The search covers 11 crystals of four elements, looking for one with a mean nearest-neighbour distance of 1.869 Å, within 0.030 Å. Each candidate is calculated separately with PET-MAD-S 1.6+D3(BJ) in UPET. What is known in advance is the mean atomic mass of each candidate, given in the following table.

| candidate | mean atomic mass (u) |
|---|---|
| AlGaSbAs (R3m) | 73.35 |
| Cu2ZnSnS4 (I-4) | 54.93 |
| WMoSeS3 (P3m1) | 75.82 |
| Cd4HgTe3Se2 (R3m) | 119.10 |
| TiSi4GeN8 (F-43m) | 24.64 |
| CsNa2CuSe2 (P4mm) | 66.73 |
| Mg5PbSe3S3 (Cm) | 55.15 |
| ScAlGa2Se6 (R3) | 68.52 |
| Si2GeSnO8 (Pmmm) | 31.29 |
| Ge2SnSe3S3 (P31m) | 66.34 |
| Mg2GeSnN4 (Pc) | 37.00 |

A pattern from earlier results for crystals of four elements helps here: those whose mean atomic mass is higher mostly have a mean nearest-neighbour distance that is larger.

First up is Ge2SnSe3S3, which gives 2.499 Å. The result is too high. Aiming lower, we pick a candidate with a lower mean atomic mass, namely TiSi4GeN8 with 24.64 u, and obtain 1.875 Å. This is the crystal the search was looking for, found after two runs.